We want to find, among 12 crystals that contain calcium, one with a maximum zone-centre phonon frequency without LO shift of 191.61 cm⁻¹ give or take 40.00 cm⁻¹. Each candidate is calculated in turn using UPET 0.3.1 with PET-OMAD-S.

We already have the mean atomic mass of all candidates. Here it is:

| candidate | structure | mean atomic mass (u) |
|---|---|---|
| Ca2HgH6 | I4/mmm | 31.9 |
| CaCdC2O6 | R-3 | 27.3 |
| CaTi2SnS6 | P4/mmm | 44.7 |
| CaNi2Ge2 | I4/mmm | 60.5 |
| Ca6SbPCl6 | P4/mmm | 43.3 |
| CaAlGe | P-6m2 | 46.6 |
| CaMg2N2 | P-3m1 | 23.3 |
| CaHCl | P6_3/mmc | 25.5 |
| Ca2MgS3 | P-3m1 | 33.4 |
| Ca6AlAu | C2/m | 58.1 |
| NaCaI3 | Pnma | 88.8 |
| CsCaIBr2 | P4/mmm | 91.9 |

In earlier results for crystals that contain calcium, the maximum zone-centre phonon frequency without LO shift was mostly lower where the mean atomic mass was higher. We use that to pick the next candidate. To begin, we calculate CaMg2N2 and obtain 502.45 cm⁻¹. Above target. Going to a higher mean atomic mass, we calculate Ca6SbPCl6 (43.3 u) and get 317.20 cm⁻¹. Going by a straight line through the last two points, the target should sit at a mean atomic mass of about 56.9 u. The best match still available is Ca6AlAu, with 58.1 u. Its result is 239.15 cm⁻¹. A linear estimate from the last two results points to a mean atomic mass of roughly 67.1 u. We take CaNi2Ge2, at 60.5 u the nearest one left, and obtain 260.08 cm⁻¹. The rule of thumb did not hold for CaNi2Ge2, whose result moved away from the target. So mean atomic mass alone does not decide it. We need to come down, so we try NaCaI3, whose mean atomic mass of 88.8 u is higher. The calculation gives 212.26 cm⁻¹. Since the value is within the tolerance, this is the crystal the search was meant to find.